To identify which of 8 crystals of space group P-3m1 that contain arsenic had a band gap of 0.87 eV within 0.04 eV, the candidates were calculated individually with HSE06@PBE in GPAW. Before these calculations, the structures were relaxed with PBE. The candidates are listed below together with their mean atomic mass, which was known in advance.

| candidate | mean atomic mass (u) |
|---|---|
| BaSrMg4As4 | 62 |
| BaMg2As2 | 67 |
| CaBe2As2 | 42 |
| SrMg2As2 | 57 |
| As2O3 | 40 |
| SrZn2As2 | 74 |
| BaCd2As2 | 102 |
| Hf2As2S | 108 |

Earlier results for crystals of space group P-3m1 that contain arsenic showed that those with a higher mean atomic mass mostly had a smaller band gap, and this guided the choice of candidates.

For BaMg2As2, the first candidate, the calculated band gap was 1.70 eV. The value lay above the target, so the search moved to a higher mean atomic mass. For BaCd2As2, with 102 u, the calculation gave 0.70 eV. Being too low, the result led to the choice of SrZn2As2, a crystal with a lower mean atomic mass of 74 u, which yielded 0.90 eV. With this result the search was complete, as the crystal met the target.